At which biaxial strain in the (0001) plane does the minimum direct gap of Ge3N4 (P6_3/m) come to 2.232 eV, within 0.030 eV? Calculations with r2SCAN+D3(BJ) in the unnamed code answer this. Runs are possible at -1, 0, +1 and +2 % and at no other setting.

A first run at 0 % gives 2.747 eV. This is too high, and one run alone does not show which way to go, so a second run is made at +1 %. It gives 2.514 eV. The straight line through the last two points crosses the target at about +2.2 %. Running at +2 %, the closest available setting, gives 2.253 eV. With this result inside the tolerance, the search for 2.232 eV is complete after three runs.